### Screening crystals of space group R3m by minimum direct gap

The question is which of 10 crystals of space group R3m reaches a minimum direct gap of 3.568 eV, within 0.050 eV. I compute the candidates one by one with r2SCAN+D3(BJ) in VASP.

The table gives the volume per atom of each candidate, taken from earlier calculations.

\begin{tabular}{lr}
\hline
candidate & volume per atom (Å³) \\
\hline
NaGaSeS & 19.75 \\
GaBiTeSe2 & 27.35 \\
MoS2 & 17.81 \\
MoSe2 & 20.45 \\
MoO2 & 11.24 \\
Mg2PBr & 26.57 \\
Mo4Se7S & 20.14 \\
MgAlInO4 & 11.03 \\
HgSnSe2 & 30.15 \\
AlGa3Sb4 & 28.59 \\
\hline
\end{tabular}

Among crystals of space group R3m, those with a larger volume per atom have mostly shown a smaller minimum direct gap in earlier results. I relied on this when selecting candidates.

NaGaSeS comes first, and its minimum direct gap is 1.335 eV. Too low, so next comes MgAlInO4 with a smaller volume per atom of 11.03 Å³, giving 3.585 eV. So this crystal is the one I was looking for, found after two runs.